The question is at which biaxial strain in the (100) plane the volume per atom of Ge6SnPb (Pm) comes to 27.745 Å³ to within 0.080 Å³. It is answered by calculations with PBE in VASP. Calculations can be carried out at the following settings only: -2, -1, 0, +1 and +2 %.

An initial run at +1 % returns 28.170 Å³. At this stage the result is too high, and stretching a crystal usually gives it more volume. Setting -1 % is therefore run next. It gives 27.336 Å³. The last two runs, joined by a straight line, place the target at about 0.0 %. At 0 %, the nearest setting available, the result is 27.744 Å³. This meets the target of 27.745 Å³ within the tolerance, and the search stops here.